### Finding the share of S replaced by Se at which K2S (antifluorite) reaches a target longitudinal speed of sound

For K2S (antifluorite), we look for the share of S replaced by Se that brings the longitudinal speed of sound to 4.268 km/s, allowing a deviation of 0.050 km/s, and we do so by running PET-OMAD-S calculations in UPET. The only settings at which we can run the calculation are 0, 25, 50, 75 and 100 %.

Our first run is made at 50 % and returns 3.810 km/s. The value is below the target, but from one run alone we cannot tell in which direction to go. A second run at 0 % gives 4.248 km/s. The result therefore lies close enough to the target of 4.268 km/s, and we stop after two runs.